Runs with PET-OMat-S in UPET search for the biaxial strain in the (001) plane that brings the mean nearest-neighbour distance of Hf2TiVO8 (C2/m) to 1.9807 Å, within 0.0005 Å. At -2.4, -1.6, -0.8 and 0 % a run is possible, and at no other setting.

Run one: 0 %, giving 1.9896 Å. The value so far is too high. Since stretching a crystal usually moves its atoms apart, the next setting is -0.8 %. It gives 1.9865 Å. By a linear estimate, the target lies near -2.30 %. The next run uses the nearest setting, -2.4 %, and returns 1.9805 Å. Here the search ends, since the result is within the tolerance.